The aim is to find the share of Hf replaced by Nb at which the entropy at 298 K of HfB2 (P6/mmm) reaches 13.81 J/(K·mol of atoms), within 0.05 J/(K·mol of atoms). Calculations with PET-OMAD-S in UPET are used to answer this. Calculations are available only at the settings 0, 25, 50, 75 and 100 %.

The first run, at 0 %, gives 15.31 J/(K·mol of atoms). First run: extreme setting, value too high. Only the settings on one side remain, so 50 % comes next. Result: 14.09 J/(K·mol of atoms). A further step in the same direction is needed, as the target was not yet reached. At 100 %, the result is 13.66 J/(K·mol of atoms). The last two results, joined by a straight line, point to about 83 %. Since the nearest available setting is 75 %, the next run is made there. It gives 13.78 J/(K·mol of atoms). The result falls within the tolerance, which ends the search after four runs.